### Search among crystals that contain strontium for a given effective hole mass

One candidate at a time, LDA calculations in GPAW 26.7.0 are used to find which of 11 crystals that contain strontium reaches an effective hole mass of 1.46 mₑ, to within 0.07 mₑ. Prior to these calculations, all structures had been relaxed with PBEsol.

Earlier calculations give the band gap of all candidates. They are collected in the following table.

| candidate | structure | band gap (eV) |
|---|---|---|
| SrZrAl2O6 | I-42m | 2.8 |
| Sr5As3H | P6_3/mcm | 0.6 |
| Sr2TiPbO6 | P4mm | 0.8 |
| SrMgO4 | P2_1/c | 2.6 |
| BaSrNiMoO6 | F-43m | 0.4 |
| Sr2TiO4 | I4/mmm | 2.0 |
| BaSrCd2As4O14 | P1 | 2.4 |
| SrHF | half-Heusler | 4.2 |
| BaSrZr2O6 | Fm-3m | 3.2 |
| SrLaGaO4 | I4mm | 3.2 |
| Sr2TaAlO6 | P4/mmm | 1.0 |

In earlier results for crystals that contain strontium, the effective hole mass is mostly larger where the band gap is larger. This was taken as a guide for the search among crystals that contain strontium.

First run, Sr5As3H: effective hole mass 0.21 mₑ. This is too low, so a crystal with a larger band gap is taken next: Sr2TiO4, with 2.0 eV. It gives 1.46 mₑ. This result meets the target of 1.46 mₑ, so the crystal sought has been found, after two runs.